Which of 13 crystals that contain carbon has a density of 3.444 g/cm³, within 0.200 g/cm³? We calculate density for one candidate at a time, at the r2SCAN level with the unnamed plane-wave code.

Below, the candidates are listed with their known mean atomic mass.

| candidate | mean atomic mass (u) |
|---|---|
| Zr4C3O (Cmmm) | 52.1 |
| TaNbMoC3 (I4mm) | 67.6 |
| CO2 (P3_121) | 14.7 |
| TaV5CN5 (P3m1) | 43.1 |
| LuYB4C4 (P4/m) | 35.5 |
| Hf2Al3C4 (P6_3/mmc) | 54.0 |
| ZrC (WC type) | 51.6 |
| Nb4V2C3 (P-3m1) | 56.6 |
| VW2CN2 (Amm2) | 76.4 |
| SiSn3C4 (P-43m) | 54.0 |
| TaC (zinc blende) | 96.5 |
| Fe4C3O (R-3m) | 34.4 |
| Nb3BC (Pmc2_1) | 60.3 |

Within crystals that contain carbon, previous results link a higher mean atomic mass mostly to a higher density. The next candidate is chosen with this in mind.

The calculation for TaV5CN5 comes first and returns 7.919 g/cm³. Since the value is too high, Fe4C3O is tried next, having a lower mean atomic mass of 34.4 u. It yields 6.806 g/cm³. A lower mean atomic mass is needed, and CO2 (14.7 u) is calculated next, returning 3.423 g/cm³. Since this agrees with the target of 3.444 g/cm³, the search ends with this crystal.